Task: find the strain along the line at right angles to a shortest lattice vector under uniaxial stress at which In2TeSe (single layer) has a mean nearest-neighbour distance of 2.7342 Å (tolerance 0.0003 Å). Method: PBEsol, in the unnamed code. Runs can be made only at -2, -1, 0, +1 and +2 %.

Run 1 (0 %): 2.7323 Å. Result so far: too low. Known relation: stretching a crystal usually moves its atoms apart. Next setting accordingly: +2 %. Value: 2.7351 Å. A straight line through the last two runs reaches the target at about +1.4 %. The nearest available setting is +1 %, which gives 2.7337 Å. Search ended without a match. Adjacent settings +1 % and +2 % bracket 2.7342 Å, yet neither is within the tolerance. The nearer result is that of +1 %, 2.7337 Å. By linear interpolation, the target would be reached at about +1.4 %.

Each run described above appears below, listed in the order it was made.

```
strain (%),mean nearest-neighbour distance (Å)
0,2.7323
2,2.7351
1,2.7337
```